Using FLEUR at the PBEsol level, we search for the biaxial strain in its plane at which GeS2 (single layer) attains a band gap of 1.20 eV, to within 0.01 eV. The crystal structures had previously been relaxed with PBE. The settings considered here are limited to -0.8, 0, +0.8 and +1.6 %.

Starting at +0.8 %, we obtain 1.25 eV. The value so far is above the target. To establish the direction of change, a second run is made at +1.6 %, returning 1.20 eV. This value meets the target within the tolerance, and no further calculations are required.